Adjusting share of N replaced by P in HfTiN2 (P4/mmm) until the lattice parameter a matches the target

Goal: a lattice parameter a of 3.1168 Å for HfTiN2 (P4/mmm), within 0.0060 Å, by tuning the share of N replaced by P. Calculations: PBEsol in VASP. My runs have to be done at one of 0, 6.25, 12.5 and 25 %.

Run 1 at 0 %: 3.0958 Å. My starting point was already at the end of the range, and the result there was too low. That leaves only one direction to go, so the next run was 12.5 %, which gave 3.1421 Å. By a straight line through the last two results, the target lies at about 5.7 %. I ran the nearest setting, 6.25 %, and got 3.1181 Å. Good enough: the result is within tolerance, and I made three runs in total.